We determine at what biaxial strain in the (001) plane the density of MgZnO2 (Cm) comes to 4.21 g/cm³ within a tolerance of 0.01 g/cm³. The calculations are carried out with rigid-ion Morse in LAMMPS 22 Jul 2025. Runs are available at -1.6, -0.8, 0, +0.8 and +1.6 % and at no other setting.

The search opens with a run at +0.8 %, which gives 4.24 g/cm³.

As the current result is too high and stretching a crystal usually lowers its density, the search continues on the side this indicates, with +1.6 %. That run gives 4.21 g/cm³. That is close enough to the target, so the search stops at this point, having taken two runs.